**Candidate search by mean nearest-neighbour distance across crystals of three elements**

To find which of 9 crystals of three elements reaches a mean nearest-neighbour distance of 2.1785 Å (within 0.0300 Å), candidates were run one by one with AM05 in VASP. Known values of mean atomic mass for all candidates are given in the following table.

```
candidate,structure,mean atomic mass (u)
TiSiO4,I-4m2,23.3
W3MoN4,P-6m2,87.9
CaAgP,P-62m,59.6
AlGaO3,R3c,28.9
LiAlTe2,I-42d,72.3
Nb2PC,P6_3/mmc,57.2
ScGaN2,Fd-3m,35.7
CdSnAs2,I-42d,95.2
Ti2CO,R-3m,30.9
```

Within crystals of three elements, the mean atomic mass and the mean nearest-neighbour distance have tended to rise together: those with a higher mean atomic mass mostly have a larger mean nearest-neighbour distance. This informs the choice.

First up is Nb2PC, at 2.3020 Å.

That is too high, so a crystal with a lower mean atomic mass is next: ScGaN2, with a mean atomic mass of 35.7 u. It gives 2.1610 Å.

That matches the target of 2.1785 Å, and the search ends after two runs.